Finding the pressure that gives V2AlC (P6_3/mmc) a chosen change in volume per atom

We want the change in volume per atom of V2AlC (P6_3/mmc) to come to -2.946 %, give or take 0.200 %, by changing the pressure. Each run is a calculation with PBEsol in GPAW 26.7.0. Only the following settings are available for runs: 3, 6, 9 and 12 GPa.

A first calculation at 3 GPa yields -1.560 %. The result at the extreme setting exceeds the target, which leaves settings on a single side. Of these, 9 GPa is the next to run, and it returns -4.346 %.

Drawing a straight line through the last two results, we expect the target near 6.0 GPa. We run at 6 GPa, the closest setting available, and obtain -3.005 %. This result is close enough to the target of -2.946 %, and we stop here after three runs.

Here is the full list of runs from this exercise, kept in the order of calculation.

```
pressure (GPa)  change in volume (%)
3                             -1.560
9                             -4.346
6                             -3.005
```